# Crystals that contain tin: selection of a crystal with a given elastic constant C13

This search concerns 12 crystals that contain tin, of which one with an elastic constant C13 within 4.00 GPa of 42.39 GPa is to be found. Each candidate is evaluated separately in VASP with PBEsol.

Earlier calculations provide the mean nearest-neighbour distance for every candidate, as shown below.

```
candidate           mean nearest-neighbour distance (Å)
Ba2ZrSnO6 (P4/mmm)                               2.2435
SnPb2Se3 (P-3m1)                                 3.0089
SnO2 (I4_1/amd)                                  2.0648
RbLaSn2O6 (P4/mmm)                               2.1943
SiGeSn2 (P-4m2)                                  2.6138
ZrTiPd2Sn2 (P-4m2)                               2.6872
SnSiO4 (I-4m2)                                   1.8337
ZnSnBi2O6 (R3)                                   2.0931
SiSnC2 (R3m)                                     1.9496
Cd2SiSnP4 (I-4)                                  2.3623
Zn3CdSiSnO8 (R3m)                                1.8966
ZnIn2SnO6 (R3)                                   2.0579
```

For crystals that contain tin, earlier results indicate that the elastic constant C13 is mostly lower where the mean nearest-neighbour distance is larger. The candidates are chosen on this basis.

ZrTiPd2Sn2 was calculated first and yielded 100.49 GPa. To bring the value down, the search moved to a larger mean nearest-neighbour distance: SnPb2Se3, with 3.0089 Å, gave 42.04 GPa. This is within the tolerance of the target, so this crystal is the one sought, and the search was ended after two runs.